Task: among 12 crystals of space group I-4m2, locate one whose Debye temperature lies within 9.0 K of 422.9 K. Each candidate gets its own PET-OMAD-S calculation in UPET 0.3.1. Each candidate comes with a known mean atomic mass, as follows:

| candidate | mean atomic mass (u) |
|---|---|
| AlGa2P3 | 43.2 |
| NbGeO4 | 38.3 |
| Cd4HgS5 | 81.1 |
| AlGa2As3 | 65.2 |
| YGa2N3 | 45.1 |
| Mg2ZnTe3 | 82.8 |
| BeCd2Se3 | 78.5 |
| AlIn2AsN2 | 59.9 |
| Cd2HgSe3 | 110.4 |
| AlGa2SbP2 | 58.4 |
| MgScSe2I | 70.8 |
| AlGa2Sb3 | 88.6 |

Among crystals of space group I-4m2, a higher mean atomic mass mostly goes with a lower Debye temperature, according to earlier results. The search uses this to pick candidates.

First candidate: AlGa2Sb3. Its Debye temperature comes out at 249.5 K.

Since the value is too low, we try YGa2N3, which has a lower mean atomic mass (45.1 u). Result: 339.6 K.

Below target, so a lower mean atomic mass is next: NbGeO4 (38.3 u) gives 443.1 K.

A straight line through the last two results puts the target at a mean atomic mass of about 39.6 u. Of the candidates left, AlGa2P3 comes nearest (43.2 u) and gives 427.6 K.

That matches 422.9 K, and the search ends with this crystal after four runs.